Candidates: 11 crystals that contain tungsten. Wanted: a minimum direct gap of 0.80 eV, allowing 0.05 eV. Each is calculated in turn with rev-vdW-DF2 in Quantum ESPRESSO.

Candidates with their known mean atomic mass:

```
candidate    structure  mean atomic mass (u)
WMoS4               Cc                  68.0
WCl6             Im-3m                  56.6
WMo3Te6Se2          Cm                 116.3
WSiSb2O8            Pm                  48.6
W2Mo2Te6SeS         Pm                 119.7
W2Mo2SeS7         P3m1                  71.9
WMoSe4           P-3m1                  99.3
WMo3Te6Se2          Pm                 116.3
WSiBi2O8            Pm                  63.2
WSiAs2O8            Pm                  40.8
WMo3O8            Pmm2                  50.0
```

In earlier results for crystals that contain tungsten, a smaller minimum direct gap was mostly found together with a higher mean atomic mass. This steers the choice.

Run 1: WCl6, with a minimum direct gap of 1.96 eV.

Result above target. Next candidate W2Mo2Te6SeS, whose mean atomic mass of 119.7 u is higher. It gives 0.82 eV.

This crystal meets the target of 0.80 eV. Search ended after two runs.